Calculations with rVV10 in the unnamed plane-wave code were used to find the pressure at which the lattice parameter c of ScPbPBr2 (P-6m2) came to 10.583 Å, to within 0.050 Å. Runs were available for 0, 1.5, 3 and 4.5 GPa, and only for these.

The first run, at 0 GPa, gave 11.324 Å. 1.5 GPa was run next and gave 10.840 Å. It lay on the side indicated by physics, since pressure usually shortens the lattice parameters and the value so far had been too high. The straight line through the last two points crossed the target at about 2.3 GPa. At 3 GPa, the nearest setting, the result was 10.566 Å. The search ended here, since the result was within the tolerance.